**Which of the crystals of four elements comes closest to the wanted formation energy**

Which of 10 crystals of four elements has a formation energy of -0.307 eV/atom, within 0.070 eV/atom? To find out, we calculate the formation energy for one candidate after another with PBE in VASP 6.6.1.

The table below collects the mean nearest-neighbour distance for every candidate, taken from earlier calculations.

```
candidate   structure  mean nearest-neighbour distance (Å)
Ba2ZnHgO4          P2                               2.1540
Al3Ga3As5N       Pmm2                               2.3813
TiCdNiCu         P4mm                               2.6058
Sr2SnPbO6       Fm-3m                               2.2467
Sr4CuAgO8        C2/m                               2.1211
Sr2RhS2O2        Imm2                               2.2909
Ba2NbSbO6        Amm2                               2.0940
SiGe2PbSe5         Cm                               2.5216
MgCuPI           Pmm2                               2.4667
ZrSiGeS6           P2                               2.1988
```

Earlier results for crystals of four elements show that those with a larger mean nearest-neighbour distance mostly have a higher formation energy, and this guides which candidate to try next.

Starting with Ba2NbSbO6, the formation energy is -2.434 eV/atom. Below target. A candidate with a larger mean nearest-neighbour distance is taken: SiGe2PbSe5, mean nearest-neighbour distance = 2.5216 Å, giving -0.203 eV/atom. Drawing a straight line through the two latest results suggests a mean nearest-neighbour distance of roughly 2.5017 Å. The closest remaining crystal is MgCuPI, at 2.4667 Å, which yields -0.290 eV/atom. Since the result agrees with the target value, -0.307 eV/atom, within the tolerance, this is the crystal we wanted.